The density of Ga2O3 (R-3c) is to be brought to 5.38 g/cm³, within 0.10 g/cm³, by adjusting the share of Ga replaced by Al. All runs use PET-MAD-S 1.6 in UPET. The admissible settings are limited to 0, 25, 50, 75 and 100 %.

Starting at 75 %, the value obtained is 4.66 g/cm³. The first value lies below the target. To determine which way to proceed, a second calculation is made at 25 %, giving 5.89 g/cm³. The straight line through the previous two results meets the target at about 46 %. Taking the nearest available setting, 50 %, the value obtained is 5.31 g/cm³. This lies within the tolerance, and the search ends here.